Finding the biaxial strain in the (001) plane at which Ga2InAs2P (Imm2) reaches a target band gap

At which biaxial strain in the (001) plane does the band gap of Ga2InAs2P (Imm2) reach 0.83 eV, within 0.01 eV? This question is answered by calculations with rSCAN in VASP 6.6.1. Structural relaxation was carried out beforehand, with PBEsol. Each run must use one of the following settings: -3, -2, -1 and 0 %.

The first run, at 0 %, gives 0.76 eV. An extreme setting was tried first. Its result falls short of the target, which leaves settings on one side only. Next: −2 %, with 0.83 eV. With this value the target of 0.83 eV is met within the tolerance, and the search is finished.